### Selecting from crystals of space group P3m1 a crystal of given band gap

This section follows a search among 11 crystals of space group P3m1 for a band gap of 2.8 eV, within 0.1 eV, in which the candidates are calculated one at a time with G0W0@PBE in VASP 6.6.1. All structures had first been relaxed with PBE, and the present calculations were carried out on these relaxed structures. For guidance we have the mean atomic mass of each candidate, which is known in advance and given in the following table.

```
candidate   mean atomic mass (u)
MgZn3O4                       36
ScAlP2                        33
Al2GaBN4                      24
YAl2BN4                       26
Si3PbC4                       42
SiSn                          73
Ti2Si3C5                      24
Al3GaIn2N6                    39
Zn3CdO4                       47
GaInBN3                       40
ScAlGaN3                      31
```

Earlier results for crystals of space group P3m1 show that those with a higher mean atomic mass mostly have a smaller band gap. This guides the choice among the candidates.

1. Taking ScAlGaN3 as the first candidate, we obtain a band gap of 2.6 eV.
2. The value is below the target, and the next candidate is therefore YAl2BN4, whose mean atomic mass of 26 u is lower. Its result is 2.8 eV.

The value lies within the tolerance, so this is the crystal the search was meant to find.